## Selecting from crystals of space group P4/mmm by their mean nearest-neighbour distances

This section searches 11 crystals of space group P4/mmm for a crystal with a mean nearest-neighbour distance of 2.2634 Å, to within 0.0300 Å. Each candidate in turn is calculated in GPAW with PBEsol.

As a guide, the known mean atomic mass of each candidate is collected in the table that follows.

| candidate | mean atomic mass (u) |
|---|---|
| LaMnAu2 | 147 |
| KSiB12 | 14 |
| Sr2RuSnO6 | 49 |
| TaAlGe2O6 | 45 |
| PtRu | 148 |
| Ba2CeSnO6 | 63 |
| TiCo6Mo | 62 |
| GaInSe2 | 86 |
| HfTaC2 | 96 |
| Al2PtIr | 110 |
| Hf2VRh | 128 |

Within crystals of space group P4/mmm, earlier results show the mean nearest-neighbour distance mostly rising as the mean atomic mass does, so that a higher mean atomic mass points to a larger mean nearest-neighbour distance. This guides the selection. The first candidate is PtRu, whose mean nearest-neighbour distance comes out at 2.7014 Å. The result lies above the target. The next candidate therefore has a lower mean atomic mass, namely HfTaC2 at 96 u, and gives 2.2539 Å. That matches the target of 2.2634 Å within the tolerance, so this is the crystal that was looked for.